To find a bulk modulus of 66 GPa, within 1 GPa, among 11 crystals that contain mercury, we calculate the bulk modulus of single candidates in turn, with PBEsol in the unnamed plane-wave code.

Earlier calculations have already provided the volume per atom for all candidates. They are collected in the following table.

| candidate | structure | volume per atom (Å³) |
|---|---|---|
| Tl2HgSiTe4 | I-42m | 30.265 |
| GaCuHg2S4 | I-4 | 21.506 |
| AlAgHg2Se4 | I-42m | 26.375 |
| Zn3Hg2SeS4 | R3m | 22.183 |
| Zn2CdHgSeS3 | Pm | 22.759 |
| Zn3HgTe4 | P6_3mc | 29.409 |
| Ag2HgSnTe3S | Cc | 30.360 |
| MgHgS2 | Cm | 23.846 |
| LiCuHgPbTe4 | I-4 | 31.510 |
| MgHgS2 | P3m1 | 23.945 |
| Cd4Hg2Se5S | P3m1 | 27.771 |

Among crystals that contain mercury, a larger volume per atom has mostly gone together with a lower bulk modulus in earlier results, and this guides our choice.

Starting with GaCuHg2S4, we obtain 72 GPa.

This is too high, so we turn to a crystal with a larger volume per atom: Zn2CdHgSeS3, whose volume per atom is 22.759 Å³. It gives 63 GPa.

The last two results, joined by a straight line, reach the target at a volume per atom of roughly 22.341 Å³. Zn3Hg2SeS4, with 22.183 Å³, is the nearest candidate left, and its result is 66 GPa.

This is the crystal we were looking for, and the search ends here after three runs.